## Control of the density of Mg14SiBi (Amm2) by biaxial strain in the (001) plane

This search seeks the biaxial strain in the (001) plane at which the density of Mg14SiBi (Amm2) equals 2.74 g/cm³ within 0.01 g/cm³, computed with PET-OMAD-S in UPET. Calculations are available only at -1.5, -0.75, 0, +0.75 and +1.5 %.

The run at 0 % returns 2.69 g/cm³. The result so far is too low. Given that stretching a crystal usually lowers its density, -1.5 % is run next and yields 2.74 g/cm³. This satisfies the tolerance, and the search is complete after two runs.